At which biaxial strain in the (0001) plane does the mean nearest-neighbour distance of MgCdSn2O6 (R3) reach 2.0905 Å, within 0.0020 Å? Calculations with PBE in CP2K 2026.2 answer this. Only the values -2, -1, 0, +1 and +2 % can be sampled in the calculations.

The search begins at 0 %, which gives 2.1022 Å.

The value so far is too high. We know that stretching a crystal usually moves its atoms apart. The next run therefore used −1 %. It gave 2.0912 Å.

This result lies close enough to the target of 2.0905 Å. The search stops after two runs.